The 9 crystals of space group Imm2 are searched for a formation energy of -0.3069 eV/atom, within 0.0400 eV/atom, by calculating one candidate at a time with revPBE in SIESTA.

Earlier calculations provide the volume per atom of every candidate, listed below.

| candidate | volume per atom (Å³) |
|---|---|
| TaNbN2 | 11.050 |
| Ga2InAsP2 | 24.538 |
| ZrHfNbN3 | 11.785 |
| GaIn2As2N | 23.439 |
| GaIn2SbAs2 | 30.909 |
| Al3SbAs2 | 26.322 |
| TaNbP2 | 16.108 |
| SrRu2PbO6 | 12.859 |
| Al3Sb2As | 28.413 |

For crystals of space group Imm2, earlier results link a larger volume per atom mostly to a higher formation energy. The search uses this to choose candidates.

GaIn2SbAs2 comes first and gives -0.2559 eV/atom.

This is too high, so a crystal with a smaller volume per atom comes next: Al3Sb2As, with 28.413 Å³. It gives -0.2950 eV/atom.

This crystal meets the target -0.3069 eV/atom within the tolerance and ends the search after two runs.